**Finding a target minimum direct gap among crystals of space group P1**

Calculations with HSE06@PBE in GPAW 26.7.0 are used to identify which of 12 crystals of space group P1 reaches a minimum direct gap of 1.97 eV, within 0.20 eV, by taking the candidates one at a time. It should be kept in mind that the geometries come from a prior relaxation with r2SCAN.

The mean atomic mass is already known for every candidate, and the table below lists it.

| candidate | mean atomic mass (u) |
|---|---|
| Ta2SbAsO8 | 57.21 |
| SiGeSnO6 | 35.05 |
| Mg3ZnSi2Ge2O12 | 26.59 |
| MgZnCdHg3Te6 | 130.79 |
| Zr3HfS8 | 59.05 |
| Al5Ga3As8 | 58.97 |
| Mg3ZnSi2Ge2N8 | 28.24 |
| Be4Se3S5 | 36.11 |
| Mg3ZnSi2Sn2O12 | 31.19 |
| Si5Ge7P16 | 40.87 |
| Mg3CdSi2Ge2N8 | 31.18 |
| Ba3SrMo4O16 | 47.47 |

Since earlier results for crystals of space group P1 show that a higher mean atomic mass mostly goes with a smaller minimum direct gap, the mean atomic mass of each candidate serves as a guide in choosing which one to try. We start with SiGeSnO6, for which the calculation gives 5.05 eV. That result is too high, so a crystal with a higher mean atomic mass comes next: Zr3HfS8, whose mean atomic mass is 59.05 u. It gives 2.08 eV. This crystal is therefore the one the search was looking for.